## Search among crystals of space group P-6m2 for a wanted maximum zone-centre phonon frequency without LO shift

Aim: among 12 crystals of space group P-6m2, find one with a maximum zone-centre phonon frequency without LO shift of 424.54 cm⁻¹, within 8.00 cm⁻¹. Candidates are calculated one by one with rev-vdW-DF2 in CP2K 2026.2. Volume per atom of each candidate, from earlier calculations:

| candidate | volume per atom (Å³) |
|---|---|
| TaWTe4 | 27.3 |
| Ca3Te2Se | 30.4 |
| TaPbSe2 | 25.0 |
| SrAlGe | 25.6 |
| WTeSe | 23.7 |
| TaMoSe2S2 | 20.0 |
| WSeS | 19.4 |
| HfMoS4 | 19.5 |
| NbMoS4 | 18.8 |
| MoSeS | 19.3 |
| Ba2TlPCl2 | 35.2 |
| WMoTe2S2 | 21.8 |

Earlier results for crystals of space group P-6m2 show that a larger volume per atom mostly goes with a lower maximum zone-centre phonon frequency without LO shift. This guides the choice of the next candidate. The first candidate, TaWTe4, gives 226.06 cm⁻¹. Since the value is below the target, NbMoS4 follows, with its smaller volume per atom of 18.8 Å³. It gives 435.86 cm⁻¹. From a linear estimate the target lies at a volume per atom of about 19.3 Å³. MoSeS, with 19.3 Å³, comes nearest of those left and gives 451.65 cm⁻¹. Contrary to the expected trend, MoSeS ends up further from the target. The volume per atom does not account for everything. A larger volume per atom should lower the result. Candidate WMoTe2S2 (21.8 Å³) gives 399.57 cm⁻¹. A linear estimate through the last two points gives a volume per atom of about 20.6 Å³. Candidate TaMoSe2S2 (20.0 Å³) is nearest and gives 391.21 cm⁻¹. Against the rule of thumb, TaMoSe2S2 lands further from the target. The volume per atom alone does not decide the result. Being below the target, this result points to a crystal with a smaller volume per atom. WSeS, whose volume per atom is 19.4 Å³, gives 419.88 cm⁻¹. This crystal is the one sought. Search complete.